**Which of the crystals that contain antimony comes closest to the target minimum optical phonon frequency**

Which of 15 crystals that contain antimony has a minimum optical phonon frequency of 115 cm⁻¹, within 3 cm⁻¹? To answer this, we calculated the minimum optical phonon frequency of the candidates one at a time, with PBE in VASP. Earlier calculations have already given the volume per atom for every candidate, and these values are collected in the following table.

```
candidate	structure	volume per atom (Å³)
CuSbSO	R3m	17.72
TlSbTe2	R-3m	34.79
Li3Sb	Fm-3m	17.57
Ga3InSb4	R3m	31.66
Ga5Sb4As	Imm2	28.72
In4SbP3	Amm2	28.83
In3SbAsP	Imm2	30.69
ZnInNiSb	P3m1	19.80
Pb2SbBr	P4/mmm	33.87
AlBSbP	Pmm2	19.33
Na2TaSbO6	R-3	12.05
ZnSb2	Pa-3	25.47
In3Sb2P	I-4m2	32.89
Ga4Sb2AsP	P-42m	25.98
AlGaSbAs	Cm	26.69
```

Since earlier work on crystals that contain antimony found that a larger volume per atom usually accompanies a lower minimum optical phonon frequency, the candidates were chosen with this in mind. For In4SbP3, the first candidate, the minimum optical phonon frequency turned out to be 34 cm⁻¹. As that fell short of the target, Li3Sb followed, a crystal with a smaller volume per atom (17.57 Å³), and it gave 168 cm⁻¹. The last two results, joined by a straight line, suggest a volume per atom of about 22.02 Å³. The nearest remaining candidate is ZnInNiSb (19.80 Å³), for which we found 109 cm⁻¹. Drawing a straight line through the two most recent results points to a volume per atom of roughly 19.57 Å³. Among the candidates left, AlBSbP lies closest, at 19.33 Å³, and its calculation returned 117 cm⁻¹. The search therefore stopped with this crystal as the one being looked for.